Problem: determine the strain along [0001] under uniaxial stress that gives InAlN2 (P3m1) a band gap of 1.238 eV ± 0.010 eV. Method: r2SCAN, as run in VASP. The setting can take only the values -1.5, -0.75, 0, +0.75 and +1.5 %, and each run uses one of these.

The search starts at +0.75 %. The result there is 1.310 eV. The target is lower than this. A second run, at 0 %, is needed to see in which direction to proceed, and it gives 1.377 eV. From a linear estimate based on the last two runs, the target should be reached at roughly +1.56 %. The nearest available setting is +1.5 %, so the next run is made there. It gives 1.240 eV. This meets the target of 1.238 eV within the tolerance. The search is complete.